Which biaxial strain in the (001) plane gives MnN (I4/mmm) the wanted mean nearest-neighbour distance

The target is a mean nearest-neighbour distance of 2.0314 Å for MnN (I4/mmm), with a tolerance of 0.0002 Å. The setting varied is biaxial strain in the (001) plane. Each run is a PET-OMat-S calculation in UPET. The settings that can be computed are -1, 0, +1 and +2 %.

First run: 2.0309 Å at 0 %. The last result was too low. The choice of the next setting follows from the fact that stretching a crystal usually moves its atoms apart. That setting is +2 %. It yields 2.0335 Å. Since the target falls between the values at 0 % and +2 %, the next setting is +1 %. It gives 2.0317 Å. Between 0 % and +1 % there is no further setting. The target of 2.0314 Å lies between their two results. Each misses it by more than the tolerance. The closer is +1 %, giving 2.0317 Å. A linear estimate places the target near +0.6 %.